## Screening crystals of space group C2/m by volume per atom

Which of 14 crystals of space group C2/m has a volume per atom of 18.44 Å³, to within 0.70 Å³? We calculate the volume per atom one candidate at a time with r2SCAN in VASP. For guidance, the table below gives the known mean atomic mass of each candidate.

```
candidate   mean atomic mass (u)
ZrHfTi2O8                     41
Na7Ag2P3                      39
TaNO                          70
Zr2HfN3                       67
Y3InN4                        55
Ti5CN4                        31
Pb10SeS9                     122
Zr2SiGe                       71
HfNbO4                        56
ZrPtSn2Se8                    96
GeO2                          35
CaCd2C3N6                     32
Ag2SnPbS4                     84
ZrTiW2C4                      69
```

Earlier work on crystals of space group C2/m shows that their volumes per atom mostly grow with their mean atomic masses, so the mean atomic mass of a candidate is a fair guide to its volume per atom. The search begins with GeO2. Its calculated volume per atom is 9.81 Å³. That falls short. A crystal with a higher mean atomic mass is next, namely Zr2HfN3 at 67 u, giving 11.88 Å³. This is too low, so we go to a crystal with a higher mean atomic mass: Ag2SnPbS4, whose mean atomic mass is 84 u. It gives 21.06 Å³. A linear estimate from the last two results places the target near a mean atomic mass of 79 u. The closest remaining candidate is Zr2SiGe, with 71 u. It gives 18.83 Å³. The search ends here, since this crystal is the one sought.